This section determines the biaxial strain in the (0001) plane at which the volume per atom of MoS2 (P6_3/mmc) reaches 17.697 Å³, within 0.060 Å³, using PBE+D3(BJ) calculations in VASP. Calculations are available only at the settings -1.5, 0, +1.5 and +3 %.

At 0 %, the initial run gives 17.265 Å³. It is known that stretching a crystal usually gives it more volume. As the result so far is too low, the search moves to +1.5 %, where the value is 17.696 Å³. The result therefore matches the target of 17.697 Å³ within the tolerance, and no further runs are needed.